The question here is which of the 9 crystals of space group P2/m that contain sulfur comes to a formation energy of -1.739 eV/atom, to within 0.080 eV/atom. Calculations are done one candidate at a time, with r2SCAN in the unnamed code.

The candidates and their previously known mean atomic mass are listed here.

```
candidate  mean atomic mass (u)
NaW2S4                    74.13
TaNbS5                    62.02
Sc4S3O3                   32.40
TaNb3S8                   59.68
FeRuS4                    47.53
Bi4S3O3                   98.01
NaCr2S4                   36.46
AlCuSO                    34.65
Y4S3O3                    49.98
```

The choice was guided by earlier results for crystals of space group P2/m that contain sulfur: where the mean atomic mass is higher, the formation energy is mostly higher as well. The first candidate is NaCr2S4, with a formation energy of -1.072 eV/atom. As the result exceeds the target, the next candidate has a lower mean atomic mass. Sc4S3O3 (32.40 u) yields -2.682 eV/atom. On a linear estimate the target corresponds to a mean atomic mass of about 34.78 u. Among those left, AlCuSO lies closest with 34.65 u. Its result is -1.316 eV/atom. The search ended without a match. On the results gathered and the rule that guided the search, the wanted crystal should have a mean atomic mass between 32.40 u and 34.65 u, but none of the untried candidates falls in that range. The closest result was that of AlCuSO, at -1.316 eV/atom.